**Selecting from films with (110) faces that contain nitrogen by ionisation energy**

The task is to find which of 11 films with (110) faces that contain nitrogen has an ionisation energy of 6.647 eV, within 0.050 eV. The ionisation energy is calculated for one candidate at a time, with HSE06@PBE in GPAW. Atomic positions and cells were relaxed beforehand with PBEsol.

The band gap of each candidate is known from earlier calculations. The table lists these values.

<table>
<tr><th>candidate</th><th>crystal structure</th><th>film</th><th>band gap (eV)</th></tr>
<tr><td>AlN(110)</td><td>zinc blende</td><td>9.3 Å</td><td>3.879</td></tr>
<tr><td>Al5In2N7(110)</td><td>–</td><td>11 Å, In at the surface</td><td>1.396</td></tr>
<tr><td>Mg2Si3GeN6(110)</td><td>–</td><td>10 Å, Ge at the surface</td><td>3.173</td></tr>
<tr><td>Ca3BN3(110)</td><td>P4/mmm</td><td>5.0 Å</td><td>1.840</td></tr>
<tr><td>BN(110)</td><td>zinc blende</td><td>6.4 Å</td><td>3.741</td></tr>
<tr><td>Ga2InN3(110)</td><td>–</td><td>10 Å, In at the surface</td><td>1.158</td></tr>
<tr><td>Mg2HgSi3N6(110)</td><td>–</td><td>10 Å, Hg at the surface</td><td>3.365</td></tr>
<tr><td>Si4AsN3O2(110)</td><td>–</td><td>9 Å, As at the surface</td><td>1.499</td></tr>
<tr><td>GaN(110)</td><td>zinc blende</td><td>15.9 Å</td><td>2.814</td></tr>
<tr><td>MgSiN2(110)</td><td>I-42d</td><td>6.5 Å</td><td>3.647</td></tr>
<tr><td>Si4PN3O2(110)</td><td>–</td><td>9 Å, P at the surface</td><td>2.925</td></tr>
</table>

For films with (110) faces that contain nitrogen, earlier results link band gap and ionisation energy. A higher value of one mostly comes with a higher value of the other. The choice of candidates follows this. The first candidate is Si4AsN3O2(110). Its ionisation energy comes out as 5.945 eV. The target is higher than this. A larger band gap is needed. Ca3BN3(110), with 1.840 eV, yields 3.596 eV. For Ca3BN3(110), the value went the wrong way. The band gap alone does not decide the outcome. The search continues. Since the result was below the target, I moved to AlN(110), with a larger band gap of 3.879 eV, and got 6.638 eV. This is within the tolerance. This crystal is the one sought.